At which pressure does the lattice parameter a of NaF (rock salt) equal 4.5924 Å, within 0.0060 Å? PBEsol calculations in GPAW 26.7.0 are used to answer this. Runs are available at 0, 1.5, 3 and 4.5 GPa and at no intermediate or further settings.

The first calculation is done at 0 GPa and gives 4.6324 Å. It is known that pressure usually shortens the lattice parameters. With the current value too high, this points to 1.5 GPa as the next setting. The run gave 4.5903 Å. The result is within the tolerance, which ends the search. In total, two runs were needed. The interpolated setting that gives exactly 4.5924 Å is about 1.43 GPa.